## A search among crystals that contain tungsten for a specified shear modulus

Which of 16 crystals that contain tungsten has a shear modulus of 128.8 GPa, within 8.0 GPa? The shear modulus is calculated for one candidate at a time with PET-OMat-S in UPET.

Previous calculations give the following formation energies for the candidates.

| candidate | formation energy (eV/atom) |
|---|---|
| HfW5N6 (P-6m2) | -0.2763 |
| Al5RhWMo (P4/mmm) | -0.1792 |
| W3MoSi7Ge (Amm2) | -0.3080 |
| TaW3N4 (P-3m1) | -0.4780 |
| W3Mo2N5 (Cm) | -0.2929 |
| Ta5NbW6 (Cm) | -0.0638 |
| PdWS4 (Imma) | -0.2921 |
| TiWSi2Ge2 (F222) | -0.2730 |
| TaNbWC3 (P3m1) | -0.3056 |
| Ru6W (I4/mmm) | 0.1131 |
| W3Si4Ge2 (C2/m) | -0.1806 |
| Ti2VMn4W (R-3m) | -0.2979 |
| NiWP2 (P-3m1) | -0.3941 |
| TiWSnTe6 (Cm) | -0.2466 |
| Nb2W3C2N3 (Pm) | -0.5676 |
| TaNi6W (P-6m2) | -0.1828 |

In earlier results for crystals that contain tungsten, the formation energy and the shear modulus mostly move in opposite directions, so that a higher formation energy tends to accompany a lower shear modulus. This informs the choice of candidate.

Calculation begins with Al5RhWMo, which gives 65.8 GPa.

The result is too low, so a crystal with a lower formation energy is taken next: W3MoSi7Ge, with a formation energy of -0.3080 eV/atom. It gives 152.7 GPa.

A straight line through the last two results puts the target at a formation energy of about -0.2726 eV/atom. Of the remaining candidates, TiWSi2Ge2 comes closest (-0.2730 eV/atom), and it gives 112.7 GPa.

The value lies below the target. Moving to a lower formation energy, the next choice is TaNbWC3 (formation energy: -0.3056 eV/atom), with the result 163.5 GPa.

The last value being too high, HfW5N6 follows, with a higher formation energy of -0.2763 eV/atom. It returns 136.0 GPa.

Since the value is sufficiently close to the target of 128.8 GPa, this is the crystal that was being looked for. The search required five runs.